What pressure brings the volume per atom of GaInCu2S4 (I-42m) to 18.583 Å³? We accept anything within 0.060 Å³ and find it with PBEsol calculations in VASP. The settings we can run are 0, 1.5, 3, 4.5 and 6 GPa, and those are the only ones available to us.

First we try 0 GPa. The result is 19.468 Å³.

Here the physics tells us where to go: pressure lowers the volume per atom. Our value is too high, so we step to 3 GPa and get 18.824 Å³.

A straight line through the two most recent points crosses the target at about 4.1 GPa. Running at the nearest setting, 4.5 GPa, gives 18.541 Å³.

That is within the tolerance, and the search stops after three runs.